Screening crystals that contain silver for a wanted mean nearest-neighbour distance

Among 12 crystals that contain silver, which one has a mean nearest-neighbour distance of 2.2507 Å, within 0.0400 Å? We calculate the mean nearest-neighbour distance one candidate at a time with PBE in VASP. The table below gives the mean atomic mass, which we already have for each candidate.

| candidate | mean atomic mass (u) |
|---|---|
| Al3Cu3Ag2 (P-6m2) | 61 |
| Na2Zn2AgAu (P-6m2) | 80 |
| CdAg2Sn (P3m1) | 112 |
| InAgTeS (I2_12_12_1) | 96 |
| K3AgSe2O8 (P-3m1) | 37 |
| TlAg2AsO4 (I-42m) | 70 |
| Ag3PS3 (R3c) | 64 |
| LiAg2AsO4 (I-42m) | 45 |
| FeAgSO (R3m) | 53 |
| AgSnSe2 (R-3m) | 96 |
| AlCoAgAs (Pm) | 67 |
| LaAg3Si2 (P6/mmm) | 86 |

So, going by earlier results for crystals that contain silver, a higher mean atomic mass mostly means a larger mean nearest-neighbour distance, and that is how the candidate is chosen.

Beginning with K3AgSe2O8, we get a mean nearest-neighbour distance of 1.9576 Å.

The value is too low. The next choice is therefore FeAgSO, which has a higher mean atomic mass of 53 u, and its result is 2.2459 Å.

With that result, close to 2.2507 Å, this crystal is the one the search was looking for.